**The formation energy of crystals of space group C2/m and a search for a chosen value**

Suppose we want a crystal with a formation energy of -2.6184 eV/atom, give or take 0.1000 eV/atom, among 12 crystals of space group C2/m. We calculate the formation energy of the candidates one by one with PBEsol, using VASP 6.6.1.

The following table gives, for each candidate, the mean nearest-neighbour distance found in earlier calculations.

| candidate | mean nearest-neighbour distance (Å) |
|---|---|
| BiP6 | 2.3525 |
| InAu2 | 2.7981 |
| ZrRu3N4 | 2.0979 |
| YNbO4 | 1.9654 |
| CaMgSe2 | 2.6744 |
| Ta3NbN4 | 2.1915 |
| K4AlAgSn2 | 3.1416 |
| YSc3In2N6 | 2.2638 |
| CdSn2PbS4 | 2.7573 |
| Ba2GePbF12 | 2.0503 |
| LiZr2SbO6 | 2.0062 |
| GaInSbAs | 2.8180 |

For crystals of space group C2/m, earlier results show that the mean nearest-neighbour distance and the formation energy mostly rise together, so that a larger mean nearest-neighbour distance goes with a higher formation energy. We used this trend to pick the next candidate.

We start with ZrRu3N4. Its formation energy is -0.1278 eV/atom.

That lies above the target, so we move to YNbO4, which has a smaller mean nearest-neighbour distance of 1.9654 Å. The calculation gives -3.2037 eV/atom.

A linear estimate from the last two results points to a mean nearest-neighbour distance of roughly 1.9906 Å. Among the crystals not yet calculated, LiZr2SbO6 is nearest at 2.0062 Å, and we obtain -2.6361 eV/atom.

So this is the crystal that was sought, and the search ends at this point.